### Reaching a chosen density in VSnSe4 (P-3m1) by adjusting biaxial strain in the (0001) plane

At which biaxial strain in the (0001) plane does the density of VSnSe4 (P-3m1) reach 6.22 g/cm³, within 0.01 g/cm³? To answer this, calculations with PBE+D3(BJ) in GPAW are run at several settings. A run is possible at each of -3.6, -2.4, -1.2 and 0 %, and these are the only settings we can use.

The search opens with a run at −2.4 %, and the result is 6.15 g/cm³. The result up to this point is too low. It is known that stretching a crystal usually lowers its density, so the setting has to be shifted accordingly, and with −3.6 % the calculation gives 6.22 g/cm³. The result is close enough to the target value of 6.22 g/cm³ to fall within the tolerance, and the search is complete after two runs.